# Biaxial strain in the (0001) plane needed to reach a target mean nearest-neighbour distance in TiSiC2 (P3m1)

The task is to find the biaxial strain in the (0001) plane at which TiSiC2 (P3m1) has a mean nearest-neighbour distance of 1.9233 Å, to within 0.0008 Å. The calculations use LDA in the unnamed plane-wave code. Calculations are available only at the following settings: -1, 0, +1 and +2 %.

Run one is made at 0 %. It gives 1.9179 Å. Because stretching a crystal usually moves its atoms apart, a result that is too low tells us which side to search on. The next run uses +2 % and gives 1.9282 Å. A straight line through the last two runs reaches the target at about +1.0 %. The nearest available setting is +1 %, which gives 1.9231 Å. This is close enough to 1.9233 Å to stop, after three runs in total.